### Among crystals of space group C2/c, a crystal with a given minimum direct gap

To find which of 14 crystals of space group C2/c reaches a minimum direct gap of 3.9 eV within 0.2 eV, calculations with PBE in Quantum ESPRESSO 7.5 are made candidate by candidate.

For every candidate the mean atomic mass is already known, as listed below.

| candidate | mean atomic mass (u) |
|---|---|
| Cu2GeO2 | 46 |
| Nb2O5 | 38 |
| RbFeTe2 | 99 |
| NbAg3O4 | 60 |
| NaLiC2 | 13 |
| Li6Hf2O7 | 34 |
| LiAuS2 | 67 |
| BaC2 | 54 |
| ScAuO3 | 58 |
| Li2HfO3 | 40 |
| Li2PbO2 | 51 |
| Ag2CO3 | 46 |
| Li2CO3 | 12 |
| Al2SiO5 | 20 |

Earlier results for crystals of space group C2/c show that those with a higher mean atomic mass mostly have a smaller minimum direct gap, which guides the choice among these candidates.

For Li2CO3, the first candidate, the result is 5.2 eV.

With the result above the target, Li6Hf2O7 is chosen for its higher mean atomic mass of 34 u. It gives 4.5 eV.

Taking a straight line through the last two results, a mean atomic mass of about 53 u should meet the target. This makes BaC2, at 54 u, the next choice, and it gives 2.2 eV.

The value falls short, so the choice falls on a lower mean atomic mass: Nb2O5 (38 u) yields 2.7 eV.

No crystal was found. According to the guiding rule and the values computed so far, the wanted structure should have a mean atomic mass between 34 u and 38 u, but no untried candidate has a value in that range. The closest result was the 4.5 eV obtained for Li6Hf2O7.